Using GPAW with PBEsol, density of states near the Fermi level is calculated candidate by candidate to find which of 13 films that contain arsenic reaches 0.46 states/eV per atom within 0.02 states/eV per atom.

The table below lists the mean nearest-neighbour distance of each candidate, known from earlier calculations.

| candidate | crystal structure | film | mean nearest-neighbour distance (Å) |
|---|---|---|---|
| Al5Sb2As3(11-20) | – | 9 Å, Sb at the surface | 2.59 |
| BiAs(100) | C2/m | 14.4 Å | 2.70 |
| YAs(001) | rock salt | 5.7 Å | 2.84 |
| Ta3As2P(010) | Imm2 | 10.2 Å | 2.52 |
| SrNi2As2(101) | I4/mmm | 7.6 Å | 2.43 |
| CrPtSbAs(10-10) | – | 7 Å, As at the surface | 2.61 |
| Mn2BiAs(11-20) | P-6m2 | 7.6 Å | 2.51 |
| AlWAs(110) | I4mm | 7.0 Å | 2.59 |
| MnAs(001) | Pnma | 8.9 Å | 2.36 |
| V3Si4As2(001) | C222 | 19.3 Å | 2.45 |
| BaPd2As2(100) | I4/mmm | 6.7 Å | 2.65 |
| CdSnAs2(11-20) | R-3m | 7.9 Å | 2.71 |
| CdSn2As2(11-20) | R-3m | 8.1 Å | 2.69 |

Among films that contain arsenic, a larger mean nearest-neighbour distance has mostly gone with a lower density of states near the Fermi level in earlier results. The choice of candidates follows this trend.

The first candidate, MnAs(001), gives a density of states near the Fermi level of 0.70 states/eV per atom. A larger mean nearest-neighbour distance is needed, and Ta3As2P(010) (2.52 Å) is calculated next, returning 0.46 states/eV per atom. This crystal is the one sought, and the search ends after two runs.